## Selecting from crystals that contain palladium by volume per atom

There are 15 crystals that contain palladium to choose from. The aim is a volume per atom of 15.44 Å³, within 0.20 Å³. Candidates are calculated one after the other with LDA in VASP 6.6.1. The table gives the mean atomic mass of each candidate. These values are known in advance.

| candidate | structure | mean atomic mass (u) |
|---|---|---|
| Hf2Al3Pd | R-3m | 90.7 |
| CuAgPdSn | F-43m | 99.1 |
| FePd | P4/mmm | 81.1 |
| AuPd | P4/mmm | 151.7 |
| Ni3Pd | Cu3Au type | 70.6 |
| In3Ni2Pd | Cmmm | 94.7 |
| LiCdAu2Pd4 | Pmmm | 117.4 |
| Co5NiPd2 | P3m1 | 70.8 |
| PdPt | Fd-3m | 150.8 |
| Pd2Ge | P6_3/mmc | 95.2 |
| Pd4Ge2SnPb | P2_1 | 112.1 |
| PdRh2O4 | spinel | 53.7 |
| LiPd | CsCl type | 56.7 |
| Fe2Ni2Pd3Rh | Pmmm | 81.4 |
| CoNi4PdPt2 | Pmmm | 98.8 |

The choice is guided by a trend. For crystals that contain palladium, those with a higher mean atomic mass mostly show a larger volume per atom. The first candidate is Co5NiPd2. Its volume per atom comes out as 11.24 Å³. The value is too low. A higher mean atomic mass is called for, so Pd4Ge2SnPb comes next (112.1 u). The result is 17.41 Å³. On a linear estimate, the target corresponds to a mean atomic mass of about 98.9 u. The nearest remaining candidate is CoNi4PdPt2, with a mean atomic mass of 98.8 u. It yields 11.89 Å³. A straight line through the two latest results suggests a mean atomic mass of about 107.4 u. Since CuAgPdSn lies nearest, at 99.1 u, it is calculated next. The value is 15.45 Å³. This crystal meets the requirement, and the search ends.